Looking for a target density among crystals of two elements

So we have 9 crystals of two elements to pick from. Target density: 5.470 g/cm³, tolerance 0.200 g/cm³. Calculations are HSEsol in the unnamed code, one crystal at a time. What we know going in is the mean atomic mass of every candidate:

<table>
<tr><th>candidate</th><th>structure</th><th>mean atomic mass (u)</th></tr>
<tr><td>BAs</td><td>zinc blende</td><td>43</td></tr>
<tr><td>GaN</td><td>zinc blende</td><td>42</td></tr>
<tr><td>SnTe</td><td>rock salt</td><td>123</td></tr>
<tr><td>ZnS</td><td>zinc blende</td><td>49</td></tr>
<tr><td>HgSe</td><td>zinc blende</td><td>140</td></tr>
<tr><td>BN</td><td>zinc blende</td><td>12</td></tr>
<tr><td>ErBi</td><td>rock salt</td><td>188</td></tr>
<tr><td>GaAs</td><td>zinc blende</td><td>72</td></tr>
<tr><td>SiC</td><td>zinc blende</td><td>20</td></tr>
</table>

Here is a useful trend. Among crystals of two elements, when the mean atomic mass is higher, the density is mostly higher too. Earlier results show this. We follow it.

The first run is HgSe, and it gives 8.127 g/cm³. Too high. So next we want a lower mean atomic mass. That's GaAs, at 72 u. It gives 5.366 g/cm³. That is within the tolerance of the target. So we have found it, after two runs.